## A crystal with the wanted Debye temperature among crystals that contain germanium

Among 10 crystals that contain germanium, I'm looking for one whose Debye temperature comes to 203.39 K, within 10.00 K. Method: PET-OMat-S in UPET, one candidate per run.

Here is the known mean atomic mass for every candidate:

```
candidate       structure  mean atomic mass (u)
Si2Ge3Sn             P3m1                 65.46
Co3RuSi3Ge             R3                 54.34
Si3GeSn4               Cm                 78.97
Pd4Ge2SnPb           P2_1                112.11
Ni4HgGe             P-6m2                 84.67
LiFe3Co3Si2Ge2        R3m                 50.25
CoPdGe2            Pmc2_1                 77.65
Ti3Co3Si2Ge           P-6                 49.91
Si5Ge2Sn             Amm2                 50.55
Mn2AlCo4Ge         P4/mmm                 55.65
```

Earlier results for crystals that contain germanium show that those with a higher mean atomic mass mostly have a lower Debye temperature. That guides which candidate to try.

Candidate 1 is Si5Ge2Sn, with a Debye temperature of 411.76 K. The result is above the target, so the next candidate should have a higher mean atomic mass. Ni4HgGe has 84.67 u and comes out at 197.28 K. This result fits, so this crystal is the answer and the search ends.